We have 9 crystals that contain sulfur. We want one whose minimum direct gap is 0.9 eV, give or take 0.1 eV. Candidates are calculated one by one with PBE in CP2K. The structures were relaxed beforehand with PBEsol. For each candidate we already have the mean atomic mass:

| candidate | mean atomic mass (u) |
|---|---|
| Pb5Se3S2 (I4/mmm) | 133.70 |
| Zn2SO (Cm) | 44.70 |
| Cd4Te2SeS (Cm) | 101.98 |
| Mg2Zn2SeS3 (P3m1) | 44.32 |
| Ir2SbAsS2 (P2_1) | 107.54 |
| Zr2SN2 (P-3m1) | 48.50 |
| InCo3SnS2 (R-3m) | 67.78 |
| Al2S3 (R-3c) | 30.03 |
| Mg6WSO12 (R-3) | 27.69 |

Among crystals that contain sulfur, a higher mean atomic mass mostly goes with a smaller minimum direct gap. We use this to choose the next candidate.

1. We begin with Al2S3. It gives 2.8 eV.
2. This is above the target. Next comes Cd4Te2SeS, whose mean atomic mass is higher: 101.98 u. It gives 0.2 eV.
3. The value falls short. We choose Zr2SN2 next, since its mean atomic mass, 48.50 u, is lower. It gives 1.6 eV.
4. Drawing a straight line through the last two results suggests a mean atomic mass of about 75.24 u. Next is InCo3SnS2, which comes nearest with 67.78 u. It returns 0.4 eV.

After four runs, the search stops without finding the crystal. The results and the guiding rule point to a mean atomic mass between 48.50 u and 67.78 u. No candidate left untried lies in that interval. The nearest was InCo3SnS2, with 0.4 eV.